Finding a crystal with a chosen mean nearest-neighbour distance among crystals of space group P-4m2 that contain selenium

Goal: a mean nearest-neighbour distance of 2.63 Å, within 0.01 Å, among 8 crystals of space group P-4m2 that contain selenium. Method: PBEsol+U in Quantum ESPRESSO, applied to one candidate after another.

The mean atomic mass is available for all candidates:

| candidate | mean atomic mass (u) |
|---|---|
| ZnHgSe2 | 106 |
| Zn3CdSe4 | 78 |
| HgCdSe2 | 118 |
| Al3AuAs2Se2 | 73 |
| MgZn3Se4 | 67 |
| Zn2SeS | 60 |
| Al3CuAs2Se2 | 57 |
| Zn3HgSe4 | 89 |

Earlier results for crystals of space group P-4m2 that contain selenium show a trend. Those with a higher mean atomic mass mostly have a larger mean nearest-neighbour distance. We use this to guide the choice.

First candidate: MgZn3Se4, with a mean nearest-neighbour distance of 2.46 Å. The last result is too low. So the next candidate has a higher mean atomic mass: HgCdSe2, at 118 u. It gives 2.64 Å. This is the crystal we wanted. No further candidates are needed.